The question for this part of the work was at what biaxial strain in the (001) plane the volume per atom of La2Ga3Ir2Sb3 (Cm) comes to 23.063 Å³, within 0.030 Å³. We answered it with PBE calculations in GPAW 26.7.0. The set of settings we were able to run comprises -1, 0, +1 and +2 % and nothing else.

Our starting point was +2 %, where the calculation gave 23.754 Å³. The value obtained so far was too high, and since stretching a crystal usually gives it more volume, the search moved to 0 %, which gave 23.292 Å³. From a linear estimate based on the last two runs we expected the target at about -1.0 %, so we ran at -1 %, the closest setting available, and obtained 23.075 Å³. That is close enough to the target of 23.063 Å³, and no further runs were needed.

The following table gathers the runs covered so far and keeps them in the order in which they were done.

| strain (%) | volume per atom (Å³) |
|---|---|
| 2 | 23.754 |
| 0 | 23.292 |
| -1 | 23.075 |